This search runs through 13 crystals of space group P4/mmm to find a maximum zone-centre phonon frequency without LO shift of 265.84 cm⁻¹, allowing 20.00 cm⁻¹. Calculations with WC in SIESTA are done for one crystal at a time. Values of the bulk modulus from earlier calculations are given below for all candidates.

```
candidate   bulk modulus (GPa)
YScN2                    179.3
SrCaPCl                   44.2
Sr2ZrPbO6                141.2
Cd2Rh                    106.7
SrCaAsBr                  41.8
Cd3BN3                   121.2
Cs2AuBiBr6                26.6
CaCuSe2                   58.9
CsPbBr2Cl                 23.7
BaCa2PbS                  36.9
LiPSe2                    70.2
Ba2ZrPbO6                137.8
SrCaPBr                   42.8
```

Earlier results for crystals of space group P4/mmm show that those with a higher bulk modulus mostly have a higher maximum zone-centre phonon frequency without LO shift. This guides the choice.

The search starts with LiPSe2, which gives 378.17 cm⁻¹.

The result exceeds the target. The next candidate should have a lower bulk modulus, and CaCuSe2, at 58.9 GPa, is chosen. It yields 264.58 cm⁻¹.

The target was 265.84 cm⁻¹. This crystal meets it within the tolerance, so the search stops here.